Which of 14 crystals of two elements reaches a density of 4.78 g/cm³? A deviation of up to 0.30 g/cm³ is accepted. The candidates are calculated one after the other, using PBEsol in GPAW 26.7.0. The table lists the known mean atomic mass of each candidate.

```
candidate           mean atomic mass (u)
Mg5Zn (P-62m)                       31.2
VPb3 (Pm-3n)                       168.1
NbIr3 (Cu3Au type)                 167.4
Ti2Sn (P6_3/mmc)                    71.5
PdO2 (rutile)                       46.1
GeSe2 (I-42d)                       76.9
LaAg3 (Fm-3m)                      115.6
V3Ni (Pm-3n)                        52.9
Ti6C5 (C2/m)                        31.6
InTe (rock salt)                   121.2
NiCu (Cmmm)                         61.1
LaH2 (fluorite)                     47.0
Cd3Bi2 (Pn-3m)                     151.0
LiSi (Fd-3m)                        17.5
```

Earlier results cover crystals of two elements. Within this group, the density is mostly higher when the mean atomic mass is higher. This trend guides the next choice.

First, LaH2 is tried. Its density is 5.34 g/cm³. Too high. The next pick is PdO2, whose mean atomic mass is lower, at 46.1 u. It gives 7.14 g/cm³. PdO2 did not bring the result closer. The mean atomic mass is only a rough guide. Since the value is too high, LiSi follows. Its mean atomic mass of 17.5 u is lower. The calculation gives 1.95 g/cm³. A straight line through the last two results puts the target at a mean atomic mass of about 33.1 u. Among those left, Ti6C5 comes nearest, at 31.6 u. It gives 4.82 g/cm³. Its value meets the target of 4.78 g/cm³ within the tolerance. The search stops with this crystal.